There are 10 crystals that contain sulfur to choose from. We want one with a minimum direct gap of 0.991 eV, give or take 0.050 eV. Each candidate is calculated in turn with PBEsol in SIESTA. A separate method, PBE, was used earlier to relax the crystal structures. Here are the candidates with their mean atomic mass, which is already known.

| candidate | structure | mean atomic mass (u) |
|---|---|---|
| AgBS2 | I-42d | 45.7 |
| ScAuSeS | R3m | 88.2 |
| ZnCd5Se5S | Pm | 87.9 |
| Zr3Hf2S10 | C2/m | 63.4 |
| Zn8SeS7 | P3m1 | 51.7 |
| BaLa3Sb3S | P-6m2 | 118.9 |
| Ge4Se5S3 | C2 | 65.1 |
| SnPb4Se3S2 | R-3m | 124.9 |
| HfTiPb2S6 | Pmm2 | 83.3 |
| Zn7HgSe4S4 | Pm | 68.9 |

A rule of thumb guides the next pick. In earlier results for crystals that contain sulfur, those with a higher mean atomic mass mostly have a smaller minimum direct gap. The first candidate is Zn8SeS7. Its minimum direct gap comes out at 1.636 eV. Too high. ZnCd5Se5S has a higher mean atomic mass, namely 87.9 u, so it comes next. It gives 0.540 eV. Fitting a straight line to the last two results gives a mean atomic mass of about 73.0 u. So Zn7HgSe4S4 is next, at 68.9 u. Its result is 1.125 eV. That is too high. So the next crystal should have a higher mean atomic mass. We pick HfTiPb2S6, with 83.3 u. It gives 1.007 eV. This is the crystal the search was looking for.